### Finding the pressure that gives Al2O3 (R-3c) a chosen band gap

This search looks for the pressure that gives Al2O3 (R-3c) a band gap of 6.642 eV, to within 0.030 eV. Each run is an LDA calculation in CP2K. The possible settings are 0, 5, 10 and 15 GPa. Values between them were not calculated.

The search starts at 0 GPa. This gives 6.385 eV.

A result that is too low at an extreme setting leaves settings on one side only. The search therefore continued with 10 GPa. This run gave 6.852 eV.

By a linear estimate, the target lies at about 5.5 GPa. The run is made at 5 GPa, the nearest possible setting. It yields 6.626 eV.

This is within the tolerance, and the search ended.